### Data for crystals of three elements: locating a given Young's modulus

A Young's modulus of 70.75 GPa, to within 6.00 GPa, is sought among 11 crystals of three elements. Each candidate in turn is calculated with PET-MAD-S 1.6 in UPET.

Earlier calculations provide the mean nearest-neighbour distance of every candidate, as listed in the following table.

\begin{tabular}{lrr}
\hline
candidate & structure & mean nearest-neighbour distance (Å) \\
\hline
LiBC5 & Amm2 & 1.566 \\
Al4AsP3 & P-4m2 & 2.387 \\
V2GaP & P6\_3/mmc & 2.369 \\
NaZrAl4 & Pm & 2.819 \\
ZnPbS2 & R-3m & 2.681 \\
LaAlHg2 & Heusler & 3.149 \\
In5As4N & R3m & 2.491 \\
Zn4TeSe3 & P-43m & 2.489 \\
TiTaAl2 & P4/mmm & 2.821 \\
HgCdSe2 & R3m & 2.664 \\
Mg5TeSe4 & I-4m2 & 2.606 \\
\hline
\end{tabular}

For crystals of three elements, previous results indicate that the mean nearest-neighbour distance and the Young's modulus tend to move in opposite directions, a larger mean nearest-neighbour distance mostly accompanying a lower Young's modulus. The next candidate is chosen with this in mind.

Beginning with ZnPbS2, the result is 61.40 GPa. Too low, so the search moves to a smaller mean nearest-neighbour distance. Mg5TeSe4, at 2.606 Å, yields 45.23 GPa. This goes against the rule of thumb: Mg5TeSe4 lies further from the target, showing that mean nearest-neighbour distance is not the whole story. The search goes on. Since the result falls short of the target, Zn4TeSe3 is chosen next for its smaller mean nearest-neighbour distance of 2.489 Å. Its value is 72.29 GPa. Being within the tolerance, this crystal satisfies the search, and no further candidates are examined.